### Strain along [010] under uniaxial stress as a handle on the transverse strain of FeOsSb3As (Pm)

The question here is which strain along [010] under uniaxial stress brings the transverse strain of FeOsSb3As (Pm) to -0.25 %, with a tolerance of 0.06 %. The runs were done with PBEsol in VASP. Only the settings -3, -1.5, +1.5 and +3 % are available for runs.

The first run, at +3 %, gives -0.56 %.

So far the result is too low, and a crystal that is stretched in one direction usually shrinks across it. That points to -1.5 % as the next setting. It gives 0.27 %.

From the last two runs, a linear estimate places the target at about +1.3 %. At +1.5 %, the nearest available setting, we obtain -0.28 %.

That is within the tolerance, which ends the search after three runs.

The following table gives each of these runs in turn, from first to last.

| strain (%) | transverse strain (%) |
|---|---|
| 3 | -0.56 |
| -1.5 | 0.27 |
| 1.5 | -0.28 |